Exercise: tuning the volume per atom of Al3InSb4 (Pmm2) through the biaxial strain in the (100) plane

The volume per atom of Al3InSb4 (Pmm2) depends on the biaxial strain in the (100) plane. We look for the biaxial strain in the (100) plane at which it equals 30.977 Å³, within 0.040 Å³. All runs use MACE-MPA-0 in MACE. The calculations are limited to the settings -2.25, -1.5, -0.75 and 0 %.

Start with a run at 0 %. This gives 31.283 Å³. Physics helps here: stretching a crystal usually gives it more volume. The current value is too high. So we move to -0.75 %. Its result is 30.993 Å³. The result agrees with the target 30.977 Å³ within the tolerance. We stop after two runs.